The question here is which of 12 crystals of space group P4 has a density of 5.3 g/cm³, within 0.1 g/cm³. We calculate the density one candidate at a time, with PBEsol in VASP. The following table gives the mean atomic mass of each candidate, known before the search starts.

<table>
<tr><th>candidate</th><th>mean atomic mass (u)</th></tr>
<tr><td>CrW3O12</td><td>49.7</td></tr>
<tr><td>CrWMo2O12</td><td>38.7</td></tr>
<tr><td>W3MoO12</td><td>52.5</td></tr>
<tr><td>NbCrS2O10</td><td>26.4</td></tr>
<tr><td>TaV2BiO10</td><td>46.6</td></tr>
<tr><td>NbCrTe2O10</td><td>40.0</td></tr>
<tr><td>TaV2SbO10</td><td>40.3</td></tr>
<tr><td>TaNbV2O10</td><td>38.3</td></tr>
<tr><td>TaV2PO10</td><td>33.8</td></tr>
<tr><td>BaSrLa2Cu2B2O10</td><td>45.1</td></tr>
<tr><td>CrW2MoO12</td><td>44.2</td></tr>
<tr><td>W3SeO12</td><td>51.4</td></tr>
</table>

The search draws on a trend seen in earlier results for crystals of space group P4: a higher mean atomic mass mostly comes with a higher density.

For CrWMo2O12, the first candidate, we get 4.9 g/cm³. Since we fell short, the next choice is CrW2MoO12, with a higher mean atomic mass of 44.2 u. Its result is 5.6 g/cm³. Drawing a straight line through the two latest results, we expect the target near a mean atomic mass of 41.8 u. The closest remaining candidate is TaV2SbO10 (40.3 u), which gives 5.3 g/cm³. This is the crystal we were looking for, and the search ends here.